# Determination of the pressure at which ZnCdF4 (Cmmm) attains a prescribed volume per atom

The pressure at which the volume per atom of ZnCdF4 (Cmmm) attains 13.034 Å³, to within 0.070 Å³, is to be determined. For this purpose, calculations are carried out with PET-MAD-S 1.6+D3(BJ) using UPET 0.3.1. The settings open to calculation are restricted to 0, 3, 6, 9 and 12 GPa.

A value of 13.224 Å³ results from the first run, at 0 GPa.

Because the current result is too high and pressure lowers the volume per atom, the search proceeds to 6 GPa. The value found there is 12.559 Å³.

A straight line through the last two runs reaches the target at about 1.7 GPa. The nearest available setting is 3 GPa, which gives 12.868 Å³.

The target of 13.034 Å³ lies between the results for the neighbouring settings 0 GPa and 3 GPa, but neither result falls within the tolerance. The closest is obtained at 3 GPa, with 12.868 Å³. A linear interpolation between the two results reaches the target at about 1.6 GPa.